The target is a static permittivity of 8.75 for Al2O3 (R-3), within 0.07. The setting to vary is the biaxial strain in the (0001) plane. Each run uses PBE in VASP 6.6.1. The available settings are -4.5, -3, -1.5 and 0 %. No others can be used.

The first run is at -4.5 %. It gives 8.36. An extreme setting was tried first. The value there is too low. Only one direction is left open. Setting -3 % is run next. It yields 8.76. This is close enough. The search is complete after two runs. Interpolated between runs, the exact target of 8.75 lies near -3.04 %.